## Biaxial strain in its plane as a means to set the film height of V2BrClO2 (single layer)

This section finds the biaxial strain in its plane at which V2BrClO2 (single layer) has a film height of 5.25 Å, within 0.01 Å. The runs use PBE in GPAW. The calculations cover only the settings 0, +0.8, +1.6 and +2.4 %.

The first setting is 0 %. It gives 5.32 Å. Too high a result at the end of the range leaves only one direction open. The first run gave such a result. The next run therefore uses +0.8 %. It yields 5.25 Å. This lies close enough to the target of 5.25 Å. The search stops after two runs.